The biaxial strain in the (100) plane that brings the density of ZrHfTi2Si8 (Pm) to 5.306 g/cm³ ± 0.010 g/cm³ is sought, using PBEsol in VASP. The answer must come from runs at -1.6, -0.8, 0, +0.8 and +1.6 %, since these are the only settings that can be computed.

Starting at 0 % gives 5.418 g/cm³. The current value is too high, and stretching a crystal usually lowers its density. The search therefore moves to +0.8 %. The result there is 5.361 g/cm³.

From a straight line through the last two points, the target lies near +1.57 %. At +1.6 %, the nearest setting, the result is 5.302 g/cm³. At +1.6 %, with 5.302 g/cm³, the target of 5.306 g/cm³ is met. The search took three runs.